Search of crystals of space group Cccm for a wanted volume per atom

Among 10 crystals of space group Cccm, one with a volume per atom of 16.21 Å³, within 0.80 Å³, was to be found. Candidates were calculated one at a time with PBE in VASP.

Known values of the mean atomic mass for all candidates are listed below.

```
candidate  mean atomic mass (u)
AlFe                      41.41
SnTe                     123.16
B                         10.81
AgO                       61.93
TaH                       90.98
Ge                        72.63
ZrF                       55.11
CuO                       39.77
Si2Sb                     59.31
ZrH                       46.12
```

Among crystals of space group Cccm, earlier results indicate that the volume per atom is mostly larger where the mean atomic mass is higher. This served as a guide in the search.

The first candidate taken was AlFe, and its volume per atom came out as 13.53 Å³.

Too low, so the search moved to a higher mean atomic mass, choosing ZrH at 46.12 u. It gave 13.12 Å³.

The result for ZrH moved away from the target, against the rule of thumb, so the mean atomic mass is not all that counts. The search was continued. To bring the result up, ZrF was taken next, as its mean atomic mass of 55.11 u is higher. It gave 16.22 Å³.

This crystal is therefore the one that was looked for, and the search was ended there.